Setting the volume per atom of Li2TaSbO6 (R3) by variation of pressure

Using PBE in VASP 6.6.1, runs on Li2TaSbO6 (R3) are made at several values of pressure until the volume per atom comes to 10.53 Å³, within 0.04 Å³. No settings other than 0, 3, 6, 9 and 12 GPa could be computed in this series.

The initial run at 6 GPa returned 10.30 Å³. Given that pressure lowers the volume per atom, a value that is too low indicates on which side the next setting should lie. Accordingly, 0 GPa was chosen and gave 10.73 Å³.

According to a linear estimate based on the last two runs, the target lies at about 2.8 GPa. The nearest possible setting is 3 GPa, and it gave 10.51 Å³. The target is thus met within the tolerance, and the search concludes.